Among 13 crystals with the rock-salt structure, one with a lattice parameter a of 5.522 Å is sought. The tolerance is 0.090 Å. Candidates are calculated one after the other with SevenNet-l3i5+D3(BJ) in SevenNet 0.13.0.

Each candidate's mean atomic mass is given in the following table.

```
candidate  mean atomic mass (u)
SrSe                         83
NaF                          21
BaO                          77
SrTe                        108
BaS                          85
MgO                          20
SrO                          52
SrS                          60
RbBr                         83
CaS                          36
ZnO                          41
CdS                          72
KF                           29
```

Among crystals with the rock-salt structure, a higher mean atomic mass mostly goes with a larger lattice parameter a. Earlier results show this. The choice of candidate follows from it. The first candidate is NaF. Its lattice parameter a comes out at 4.624 Å. The value falls short. A higher mean atomic mass should help. SrO has 52 u and gives 5.159 Å. Linear estimate: the target lies at a mean atomic mass of about 73 u. Among those left, CdS is closest, with 72 u. It gives 5.431 Å. A straight line through the last two results puts the target at a mean atomic mass of about 79 u. Of the remaining candidates, BaO comes nearest, at 77 u. It gives 5.569 Å. This crystal is the one sought. The search ends.